Setting biaxial strain in the (001) plane so that W3MoO12 (P4mm) has the wanted volume per atom

Search over biaxial strain in the (001) plane for W3MoO12 (P4mm): the volume per atom should come to 13.738 Å³ within 0.020 Å³. Calculations: PBEsol, VASP. The available settings are -1.5, -0.75, 0, +0.75 and +1.5 %, and no runs can be made at other values.

Starting at +1.5 %, the result is 14.191 Å³. The value so far is too high. Since stretching a crystal usually gives it more volume, the next setting is +0.75 %, which gives 14.059 Å³.

On a straight line through the last two runs, the target falls at about −1.07 %. The run at −0.75 %, closest to that, gives 13.825 Å³. Drawing a straight line through the last two results gives about −1.31 %. −1.5 % is the nearest setting and yields 13.728 Å³. That lies close enough to the target of 13.738 Å³, and the search stops here after four runs.